At which strain along [100] under uniaxial stress does the volume per atom of Si2SnO6 (C2) reach 13.53 Å³, within 0.01 Å³? We answer this with LDA calculations in VASP 6.6.1. Only -2, -1, 0, +1 and +2 % are available as settings for the runs.

Our first run uses 0 % and returns 13.43 Å³. With the value too low, we turn to +1 %, because stretching a crystal usually gives it more volume. This run gives 13.47 Å³. Fitting a straight line to the last two runs puts the target near +2.5 %. We take +2 %, the closest setting, which yields 13.53 Å³. This lies within the tolerance, so the search stops here after three runs.